The study seeks the biaxial strain in the (010) plane at which Ni3Sn2Bi2 (C2/m) has a mean nearest-neighbour distance of 2.656 Å, within 0.001 Å. We run PET-OMat-S in UPET 0.3.1 to find it. Runs are available at -3, -2, -1 and 0 % and at no other setting.

The first run, at −3 %, gives 2.641 Å. It is known that stretching a crystal usually moves its atoms apart. As the present result is too low, the search continues with −2 % and finds 2.652 Å.

The change points the right way but falls short. We go on to 0 % and obtain 2.659 Å. The linear estimate from the last two runs points to about −0.9 %, so we run at −1 %, the closest available setting. It yields 2.656 Å. This falls inside the tolerance, and no further run is needed.

The table that follows summarizes the runs above, ordered as we make them.

| strain (%) | mean nearest-neighbour distance (Å) |
|---|---|
| −3 | 2.641 |
| −2 | 2.652 |
| 0 | 2.659 |
| −1 | 2.656 |